# Setting the density of MnFeC2O6 (R-3) through the biaxial strain in the (0001) plane

Runs with PET-OMat-S in UPET are to find the biaxial strain in the (0001) plane at which the density of MnFeC2O6 (R-3) is 3.55 g/cm³, within 0.01 g/cm³. Choice of setting is restricted to -1.5, 0, +1.5 and +3 %.

The first setting, 0 %, gives 3.65 g/cm³. Value too high. Because stretching a crystal usually lowers its density, the search moves to +1.5 %. Result: 3.60 g/cm³. A straight line through the last two results points to about +3.0 %. +3 % is the nearest setting and gives 3.56 g/cm³. This is within tolerance, and the search ends after three runs.